Searching films that contain oxygen for a desired minimum direct gap

The question here is which of 10 films that contain oxygen has a minimum direct gap of 3.1 eV to within 0.1 eV. We calculate the minimum direct gap candidate by candidate with PBE, using SIESTA. We start from the mean nearest-neighbour distance values of the candidates, which earlier calculations have already provided.

```
candidate      crystal structure                    film  mean nearest-neighbour distance (Å)
KClO3(100)                  Pnma                   6.9 Å                               1.8045
AlGaO3(100)                 C2/m                   5.9 Å                               1.8327
Ta2ZnO6(001)                  C2                  11.7 Å                               1.8788
HfSnO4(100)                 C2/m                  10.5 Å                               2.0722
Na2HgO2(110)              I4/mmm                   4.9 Å                               2.1466
ScAlO3(001)                 C2/m                  11.5 Å                               1.8306
Ba2SnO4(001)              I4/mmm                   6.6 Å                               2.3219
Ta2O5(010)                  Pmmn                  19.5 Å                               1.9223
LaCuO2(11-20)                  –  8 Å, La at the surface                               1.9442
MgZn2O3(001)                Immm                  13.5 Å                               2.1058
```

We are guided by earlier results for films that contain oxygen, in which a larger mean nearest-neighbour distance mostly came with a smaller minimum direct gap. Calculating AlGaO3(100) first, we find a minimum direct gap of 2.9 eV. The value lies below the target, so we move to KClO3(100), whose smaller mean nearest-neighbour distance of 1.8045 Å should help. It gives 5.4 eV. The value lies above the target, so we move to ScAlO3(001), whose larger mean nearest-neighbour distance of 1.8306 Å should help. It gives 3.4 eV. None of the candidates left untried has a mean nearest-neighbour distance between 1.8306 Å and 1.8327 Å, which is where the results and the search rule place the crystal we want. We therefore close the search without a match. Of all the crystals computed, AlGaO3(100) came nearest, at 2.9 eV.